Finding the biaxial strain in the (110) plane at which BAs (zinc blende) reaches a given mean nearest-neighbour distance

We want to find the biaxial strain in the (110) plane that brings the mean nearest-neighbour distance of BAs (zinc blende) to 2.078 Å, with a tolerance of 0.002 Å, using PBEsol calculations in SIESTA. Runs are available only at -1, 0, +1 and +2 %, and no intermediate settings may be used.

We begin at -1 % and obtain 2.061 Å. So far the value is too low. Since stretching a crystal usually moves its atoms apart, the next setting should lie on the side that corrects this, and we therefore try +1 %, which gives 2.085 Å. Drawing a straight line through the last two results, we expect the target near +0.4 %. We therefore run at 0 %, the closest setting available, and obtain 2.078 Å. This is within the tolerance of the target, so the search ends here.